At which biaxial strain in the (001) plane does the in-plane stress of CrN (rock salt) reach 17.1 GPa, within 2.0 GPa? To answer this I ran calculations with LDA in VASP. Runs are possible only at the following settings: -2.4, -1.2, +1.2 and +2.4 %.

At −1.2 %, the first calculation gave −10.2 GPa. With the result too low, I relied on the fact that more stretching needs more tensile stress. That points towards +1.2 %, which gave 8.7 GPa. On a straight line through the two latest runs, the target falls at about +2.3 %. The run at +2.4 %, the closest available, gave 16.2 GPa. As this is within the tolerance, no further runs were needed. The search took three runs in total.

All runs referred to so far appear in the table below, in the sequence in which they were performed.

| strain (%) | in-plane stress (GPa) |
|---|---|
| −1.2 | −10.2 |
| 1.2 | 8.7 |
| 2.4 | 16.2 |